Which strain along [111] under uniaxial stress gives TaZn2 (cubic Laves) a uniaxial stress of -1.93 GPa, to within 0.30 GPa? We find out by calculating with r2SCAN+SOC in the unnamed code. Here the calculations cover -1, -0.5, +0.5 and +1 % and no other settings.

At +0.5 %, our first calculation gives 1.29 GPa.
Right now we are too high. Here the physics helps: more stretching needs more tensile stress. That points us to -1 %, which gives -2.70 GPa.
The linear estimate from the last two runs puts the target at about -0.71 %. So we go to -0.5 %, the nearest setting we have, which gives -1.33 GPa.
No setting does the job. The neighbours -1 % and -0.5 % bracket -1.93 GPa, but both miss the tolerance. Of the two, -0.5 % gets nearest, with -1.33 GPa. Interpolating linearly between them, we would hit -1.93 GPa at about -0.72 %.